Finding the pressure that gives Zr2HfNb2N5 (I4mm) the density we want

This example shows how to search for the pressure that brings the density of Zr2HfNb2N5 (I4mm) to 9.21 g/cm³, within 0.03 g/cm³. Each run is an MS2 calculation in VASP 6.6.1. We are limited to a fixed set of settings here, namely 0, 5, 10 and 20 GPa, so no other values can be chosen.

At 0 GPa, the first run comes out at 9.05 g/cm³. At the moment the value is too low. It helps to recall that pressure raises the density. Following this, we choose 10 GPa, and the result is 9.35 g/cm³. A straight line through the last two runs reaches the target at about 5.3 GPa. The nearest setting available is 5 GPa, which gives 9.20 g/cm³. That meets the target: at 5 GPa the value is 9.20 g/cm³.